The lattice parameter b of Zn2CdHgSe4 (Pmm2) is to be brought to 8.5561 Å, within 0.0100 Å, by choosing the share of Zn replaced by Mg. Calculations use PBE in the unnamed code. Only the settings 0, 25, 50, 75 and 100 % are available for calculation.

A first calculation at 0 % gives 8.4080 Å. At the starting setting, which lies at one end of the range, the value came out too low. All remaining candidates lie on one side of this setting. Of these, 25 % was run next. Its result is 8.4803 Å. The last two runs, joined by a straight line, point to about 51 %. The closest available setting, 50 %, gives 8.5526 Å. The deviation from 8.5561 Å is within the tolerance. In total, the search took three runs.

All runs described above are collected in the following table in chronological order.

```
share replaced (%)	b (Å)
0	8.4080
25	8.4803
50	8.5526
```